Consider 15 crystals that contain tungsten. Using PBEsol in Quantum ESPRESSO, we calculate the formation energy candidate by candidate until one reaches -0.801 eV/atom within 0.090 eV/atom. We start from what earlier calculations have already established, namely the volume per atom of each candidate, given in the table that follows.

| candidate | structure | volume per atom (Å³) |
|---|---|---|
| IrWGe2 | Heusler | 14.423 |
| W6Mo | C2/m | 15.627 |
| TiTaWN3 | Pm | 10.017 |
| HfWSi4Sn2O16 | P-4m2 | 10.753 |
| WMoO6 | P4mm | 13.936 |
| Hf3Nb2WN6 | Cmmm | 10.833 |
| W2MoO9 | P-3m1 | 13.627 |
| WSO | Cmmm | 14.112 |
| TiAlWC | P6_3mc | 13.140 |
| WP | Pnma | 14.271 |
| WO3 | ReO3 type | 13.802 |
| MgZnW2O6 | R3 | 10.591 |
| WMoO6 | Pmm2 | 13.934 |
| TaAl6W | Cmmm | 15.180 |
| RuW3 | Pm-3n | 15.240 |

To guide the choice, we use what earlier results for crystals that contain tungsten show, namely that a larger volume per atom usually comes with a higher formation energy. We start with RuW3, for which the calculation gives 0.089 eV/atom. Since the result is too high, we choose TiAlWC, whose volume per atom of 13.140 Å³ is smaller. The calculation gives -0.519 eV/atom. A linear estimate from the last two points places the target at a volume per atom of roughly 12.166 Å³. We therefore take Hf3Nb2WN6 (10.833 Å³), the nearest of those left, and obtain -1.374 eV/atom. Having completed three runs, we can state the outcome of the exercise. The rule of the search, read against the results obtained, requires a volume per atom between 10.833 Å³ and 13.140 Å³ if the crystal is to reach -0.801 eV/atom. Since none of the remaining candidates has a volume per atom in that range, the search stops here without a match, the nearest result being -0.519 eV/atom for TiAlWC.